# Search over biaxial strain in the (100) plane for a target minimum direct gap in Ge (P4_32_12)

Goal: find the biaxial strain in the (100) plane at which the minimum direct gap of Ge (P4_32_12) reaches 0.51 eV, within 0.01 eV. We run PBEsol calculations in SIESTA. The structures come from an earlier relaxation with HSE06, a different method from the one used here. We can run the calculations only at -1.5, 0, +1.5 and +3 %.

We begin with 0 %, which yields 0.46 eV. That is too low, and one run does not show which way to go. A second run at -1.5 % gives 0.51 eV. This meets the target of 0.51 eV, so no further runs are needed.